The search covers 11 crystals of space group Cmm2 that contain tungsten, looking for one with a density of states near the Fermi level of 0.58 states/eV per atom, within 0.01 states/eV per atom. Each candidate is calculated separately with PBEsol in Quantum ESPRESSO.

From earlier calculations, the volume per atom of each candidate is already known:

| candidate | volume per atom (Å³) |
|---|---|
| TaWMo2 | 15.884 |
| TaAgW2 | 16.319 |
| TaW2Mo | 15.971 |
| AlW | 15.340 |
| NbW2Mo | 15.994 |
| TiTaW2 | 16.194 |
| TaW | 16.532 |
| NbW | 16.431 |
| WMo | 15.485 |
| TaNbW2 | 16.487 |
| W3Mo5 | 15.493 |

The search is guided by earlier results for crystals of space group Cmm2 that contain tungsten, in which a larger volume per atom usually came with a higher density of states near the Fermi level.

First up is TaW, which gives 0.72 states/eV per atom.

Since the result is too high, the search turns to TaAgW2, whose volume per atom is smaller at 16.319 Å³. Its result is 0.58 states/eV per atom.

This crystal meets the target, and the search stops here.